The question is which of 9 films that contain germanium has an ionisation energy of 7.84 eV, within 0.10 eV. The ionisation energy was calculated for one candidate at a time, with PW91 in VASP 6.6.1. The geometries used here come from an earlier relaxation with PBE. Listed here is the band gap of each candidate, as obtained in earlier calculations.

| candidate | crystal structure | film | band gap (eV) |
|---|---|---|---|
| SnGeSiC(11-20) | P3m1 | 7.5 Å | 0.16 |
| SiGe3(10-10) | P6_3mc | 13.9 Å, H-capped | 0.63 |
| GeO2(001) | P4_12_12 | 11.0 Å | 1.86 |
| SiGeO4(100) | Cmmm | 9.2 Å | 2.33 |
| Mg2Ge(111) | antifluorite | 3.7 Å | 0.60 |
| GeSe2(010) | Fdd2 | 16.1 Å | 1.04 |
| Si3GeC2(100) | C2 | 10.2 Å | 0.21 |
| SiGe5(100) | Imm2 | 8.1 Å, H-capped | 1.02 |
| GeSn(110) | zinc blende | 11.0 Å, H-capped | 0.30 |

The choice of the next candidate is guided by earlier results for films that contain germanium, in which a larger band gap mostly coincided with a higher ionisation energy.

The first candidate is SiGe5(100), with a calculated ionisation energy of 4.60 eV. Since the result is below the target, I chose a crystal with a larger band gap, namely SiGeO4(100) (2.33 eV), which gave 7.86 eV. The result agrees with 7.84 eV, which identifies this crystal as the one sought.